**Finding the pressure that gives MgH2O2 (P-3m1) a wanted lattice parameter c**

We want the lattice parameter c of MgH2O2 (P-3m1) to be 4.600 Å, within 0.010 Å, and vary the pressure to get there. The calculations use r2SCAN+D4 in VASP. The calculations are limited to 0, 1.5, 3 and 6 GPa, and no other settings are possible.

We start at 6 GPa and obtain 4.405 Å. So far the result is too low. From physics we know that pressure usually shortens the lattice parameters. Following that, the next run is at 3 GPa, which gives 4.484 Å. A linear estimate through the two latest runs points to about -1.4 GPa. Taking the nearest setting, 0 GPa, we obtain 4.603 Å. With this, the target 4.600 Å is met within the tolerance. The search is complete.